Strain along [11-20] under uniaxial stress needed for a given band gap in GaN (wurtzite)

Which strain along [11-20] under uniaxial stress gives GaN (wurtzite) a band gap of 1.79 eV, within 0.01 eV? Runs with PBEsol in the unnamed code settle it. Calculations can be done at 0, +0.5, +1 and +1.5 % and at no other setting.

At 0 % the result is 1.88 eV. Starting at the extreme setting left a value that is too high. Every remaining setting lies on one side. The next run uses +0.5 % and gives 1.85 eV. By a straight line through the last two points, the target lies at about +1.50 %. +1.5 % is the nearest setting and gives 1.79 eV. The result lies within the tolerance, so no further run is needed.

The table below lists all runs in the order they were made.

```
strain (%),band gap (eV)
0,1.88
0.5,1.85
1.5,1.79
```